**Picking a crystal by its Debye temperature from crystals that contain tantalum**

Here the search runs over crystals, not settings: 9 crystals that contain tantalum, each calculated in turn with SevenNet-l3i5 in SevenNet 0.13.0, until one has a Debye temperature of 406.3 K within 10.0 K.

We start from the volume per atom values of the candidates, which come from earlier calculations:

| candidate | structure | volume per atom (Å³) |
|---|---|---|
| Ta2Nb3P5 | C2/m | 16.31 |
| TaWMo2 | F-43m | 16.49 |
| HfTiTaN3 | P3m1 | 10.75 |
| TaCuAg2Te4 | P-42m | 32.51 |
| TaNbSiC | R3m | 14.08 |
| LuTaSi2O8 | I-4m2 | 11.01 |
| ZrHf2TaN4 | I-4m2 | 11.57 |
| TaCrC2 | R-3m | 9.89 |
| Hf3Ta3Al6C10 | P-3m1 | 11.62 |

Among crystals that contain tantalum, a larger volume per atom mostly goes with a lower Debye temperature, according to earlier results. This helps us choose.

The calculation for TaCuAg2Te4, the first candidate, gives 120.3 K.

That is too low, so the next crystal should have a smaller volume per atom: TaWMo2, with 16.49 Å³. It gives 243.9 K.

This lies below the target. A crystal with a smaller volume per atom comes next, namely TaCrC2 (9.89 Å³), and the result is 543.4 K.

A linear estimate from the last two results points to a volume per atom near 12.91 Å³. The closest remaining candidate is TaNbSiC, at 14.08 Å³, which gives 408.1 K.

That matches 406.3 K closely enough, and we have found our crystal.